Using VASP 6.6.1 and r2SCAN+D3(BJ), the band gap is calculated for candidates from a set of 10 crystals that contain antimony, one at a time, until a value within 0.040 eV of 0.383 eV is found.

Values of formation energy for all candidates are available from earlier calculations and are given in the table.

\begin{tabular}{lrr}
\hline
candidate & structure & formation energy (eV/atom) \\
\hline
Sb2AsS2 & C2/m & -0.2604 \\
BiSb3Te4Se2 & Pm & -0.2342 \\
Sb2Se5 & C2/m & -0.1034 \\
LiAuSb & P-43m & -0.2475 \\
Sb4Se3 & R-3m & -0.1873 \\
Al4GaSb2As3 & I-4m2 & -0.4122 \\
B7SbP8 & Pmm2 & 0.2486 \\
Al2SbAs & P-4m2 & -0.3686 \\
NbSbC2 & P6\_3mc & 0.6222 \\
BiSb3Te2Se4 & Pm & -0.2359 \\
\hline
\end{tabular}

Selection rule, valid for crystals that contain antimony: a higher formation energy mostly indicates a smaller band gap, according to earlier results.

The first candidate is BiSb3Te4Se2. Its band gap is 0.261 eV. Below target. Selecting a lower formation energy: Sb2AsS2, formation energy -0.2604 eV/atom, result 0.328 eV. Since the value falls short of the target, the search moves to a lower formation energy. Al2SbAs, at -0.3686 eV/atom, gives 1.054 eV. The search ends here without a candidate. According to the rule that guided it and the values computed so far, the wanted crystal would have a formation energy from -0.3686 eV/atom to -0.2604 eV/atom, and none of the candidates not yet computed lies in that interval. Of the crystals computed, Sb2AsS2 came closest, at 0.328 eV.